Tuning the density of TaNb5As2P4 (Imm2) by biaxial strain in the (001) plane

The target is a density of 7.879 g/cm³ for TaNb5As2P4 (Imm2), with a tolerance of 0.006 g/cm³. We vary the biaxial strain in the (001) plane and compute each setting with PBEsol in VASP. Runs are possible only at -0.5, 0, +0.5 and +1 %, and the search therefore stays within this set.

The first run, at 0 %, gives 7.920 g/cm³. The current value is too high. Since stretching a crystal usually lowers its density, the search moves to +1 %, which gives 7.838 g/cm³. The last two runs define a line that meets the target at roughly +0.50 %. We take the nearest setting, +0.5 %, and get 7.878 g/cm³. The value falls within the tolerance. We stop the search.